### Screening sheets that contain selenium for a chosen electron affinity

The search covers 11 sheets that contain selenium, looking for an electron affinity of 4.084 eV within 0.040 eV, and each candidate is calculated individually with PBE+D4 in CP2K.

Earlier calculations already give the band gap for every candidate, as listed here:

```
candidate,form,band gap (eV)
Bi2Te2Se,2 layers,0.546
Ga2TeSe,2 layers,1.046
GaSe,2 layers,1.472
As2Te2Se,single layer,0.948
Bi2As2Te2SeS3,single layer,0.461
InSe,3 layers,0.761
Sb2Te2Se,2 layers,0.458
Bi2Se3,"parallel, Se over a deeper Se",0.535
Bi4Te2Se3S,2 layers,0.416
Bi2TeSe2,2 layers,0.536
Al2SeS,single layer,2.043
```

In earlier results for sheets that contain selenium, those with a larger band gap have mostly had a smaller electron affinity, and this guides the choice here.

The search begins with Bi2Te2Se, for which the electron affinity is 4.457 eV. Being too high, this calls for a candidate with a band gap that is larger. Ga2TeSe, at 1.046 eV, gives 4.262 eV. A straight line through the last two results puts the target at a band gap of about 1.502 eV. Of the remaining candidates, GaSe comes closest at 1.472 eV, and it gives 4.069 eV. Since this meets the target value 4.084 eV, the search is finished.